Adjusting biaxial strain in the (0001) plane to reach a chosen density in LaLuBiAs (R3m)

The aim of this search is to find the biaxial strain in the (0001) plane at which the density of LaLuBiAs (R3m) reaches 8.259 g/cm³, within 0.020 g/cm³. Each setting is checked by a calculation with r2SCAN in VASP 6.6.1. The available settings are -1.5, 0, +1.5 and +3 %, and runs at any other setting are not possible.

The first run, at +3 %, gives 8.139 g/cm³. The value obtained so far is too low. Because stretching a crystal usually lowers its density, the search moves to +1.5 %, which gives 8.268 g/cm³.

This result lies within the tolerance around the target of 8.259 g/cm³, so the search stops here after two runs. Interpolation between the runs gives about +1.60 % as the setting for exactly 8.259 g/cm³.